Search over pressure for a target mean nearest-neighbour distance of TaNbAl4Ni2 (Cm)

Runs with PBEsol in GPAW were carried out on TaNbAl4Ni2 (Cm) to find the pressure that gives a mean nearest-neighbour distance of 2.606 Å, within 0.002 Å. The runs are limited to 0, 2.5, 5, 7.5 and 10 GPa, and no other settings can be calculated.

A first run was made at 0 GPa, giving 2.648 Å. The result so far is too high. Given that pressure usually brings the atoms closer together, the appropriate next setting is 5 GPa, and the value obtained with it is 2.626 Å. Drawing a straight line through the last two results gives about 9.5 GPa for the target. At 10 GPa, the nearest setting available, 2.607 Å was found. As the target is reached within the tolerance, the search is stopped. Three runs were made in all.